**Search among films that contain lanthanum for a given electron affinity**

Target: an electron affinity of 3.5 eV within 0.1 eV. Candidates: 11 films that contain lanthanum. Calculations: LDA, CP2K, one at a time. Structures: relaxed with PBE before these calculations.

Values of band gap from earlier calculations are as follows.

| candidate | crystal structure | film | band gap (eV) |
|---|---|---|---|
| LaAl2BiO6(100) | I-42m | 10.7 Å | 2.346 |
| LaAlO3(100) | I4/mcm | 10.8 Å | 3.490 |
| LaB5C(110) | P4mm | 5.9 Å | 0.239 |
| LaBO3(010) | P2_1/m | 10.3 Å | 3.818 |
| La2MgTiO6(010) | P2_1/c | 11.3 Å | 2.891 |
| LaInCu2O4(010) | C2/m | 5.5 Å | 0.909 |
| KLaTi2O6(100) | I-42m | 5.5 Å | 2.925 |
| La2SO6(001) | C2/c | 16.1 Å | 4.048 |
| LaOF(110) | half-Heusler | 6.1 Å | 3.492 |
| La2O3(0001) | P-3m1 | 12.4 Å | 3.939 |
| LaYO3(010) | P2_1/m | 7.6 Å | 2.924 |

The choice is guided by earlier results for films that contain lanthanum, in which those with a larger band gap mostly have a smaller electron affinity. Starting with LaBO3(010), the electron affinity comes out as 2.8 eV. Too low. Next candidate, smaller in band gap: LaYO3(010) (2.924 eV), with 1.7 eV. Against the rule of thumb, LaYO3(010) moved the result away from the target. Band gap alone does not decide, and the search goes on. Since the last result is too low, the next candidate has a smaller band gap: LaB5C(110), at 0.239 eV, giving 4.8 eV. The linear estimate for the band gap is about 1.365 eV, and of the remaining candidates LaInCu2O4(010) comes nearest, with 0.909 eV. It gives 3.4 eV. This crystal is the one sought, and the search ends.